Among 9 crystals that contain niobium, one with a mean nearest-neighbour distance of 2.7373 Å, within 0.0200 Å, was sought by calculating candidates in sequence with the unnamed plane-wave code and PBEsol. For all candidates the mean atomic mass is known beforehand, as shown here.

| candidate | structure | mean atomic mass (u) |
|---|---|---|
| TiNb2CN2 | P-6m2 | 45.6 |
| Nb2CuRu | Cmmm | 87.6 |
| NbAsS4 | I-4 | 49.3 |
| Zr2NbCN2 | Cm | 52.6 |
| HfNbSi2 | Immm | 81.9 |
| Zr3NbC2N2 | R-3m | 52.3 |
| ZrNb2CN2 | P3m1 | 52.8 |
| NbCu | CsCl type | 78.2 |
| NbVMo2 | F-43m | 83.9 |

In earlier results for crystals that contain niobium, those with a higher mean atomic mass mostly had a larger mean nearest-neighbour distance. I relied on this when choosing the next candidate.

I began with NbVMo2, which gave 2.7026 Å.

As the result was below the target, the next candidate needed a higher mean atomic mass. Nb2CuRu, with 87.6 u, gave 2.7363 Å.

That places the crystal within the tolerance, and the search among the candidates ended there.